Data on crystals that contain germanium: selection by bulk modulus

Among 11 crystals that contain germanium, a crystal with a bulk modulus of 63.08 GPa, within 4.00 GPa, is sought. Calculations with PET-OMat-S in UPET are carried out for one candidate after another.

The formation energy of each candidate, known from earlier calculations, is listed in the following table.

```
candidate         formation energy (eV/atom)
Ge4SnC (Cm)                             0.44
Co3Ge2 (P-6m2)                         −0.10
Si3GeSnC (P1)                           0.23
PtRuSiGe (Pm)                          −0.50
MgGePb2N4 (Aem2)                        0.17
SiGe3 (P-4m2)                           0.02
SiGe8C (Imm2)                           0.25
ZrTiSi3Ge (C222)                       −0.49
Si2Ge2PbC5 (R3m)                        0.48
SiGe7Pb4 (P3m1)                         0.24
Nb3Ge (Pm-3n)                          −0.29
```

Among crystals that contain germanium, a higher formation energy has mostly been found together with a lower bulk modulus in earlier results, and the selection was guided accordingly. The calculation for the first candidate, SiGe8C, yields 69.75 GPa. The last value lies above the target. Moving to a higher formation energy, Ge4SnC (0.44 eV/atom) is calculated, and 62.69 GPa is obtained. The target 63.08 GPa is thereby met, so this crystal was taken as the one looked for.